At which thickness of a film with (110) faces does the work function of TaNi2 (I4/mmm) reach 4.706 eV, within 0.010 eV? Calculations with PBE in VASP answer this. Calculations can be done at 4.5, 6.7, 9 and 11.2 Å and at no other setting.

The first value, obtained at 6.7 Å, is 4.625 eV.
Too low as it stands, the result leaves the direction open, so a second run is made at 9 Å, giving 4.674 eV.
Since the last step fell short, the next run goes further, to 11.2 Å, and gives 4.712 eV.
The result lies close enough to 4.706 eV, so the search stops after three runs.

For reference, the runs are listed below in the sequence in which they were performed.

| thickness (Å) | work function (eV) |
|---|---|
| 6.7 | 4.625 |
| 9 | 4.674 |
| 11.2 | 4.712 |